The goal is an in-plane stress of 3.96 GPa for CoSi2 (fluorite), with a tolerance of 0.70 GPa. We vary the biaxial strain in the (001) plane and calculate each case with PBEsol in VASP. The available settings are limited to -3, -1.5, +1.5 and +3 %. Other settings cannot be computed.

At +3 %, the starting point, the value comes out as 7.01 GPa. Here the result is too high. Since more stretching needs more tensile stress, we can tell where to look rather than guess. The next run uses −1.5 %, and it yields −3.45 GPa. The last two runs define a straight line. It meets the target at about +1.7 %, so we take the nearest setting, +1.5 %. The result is 3.50 GPa. That is close enough to 3.96 GPa, and we can stop here.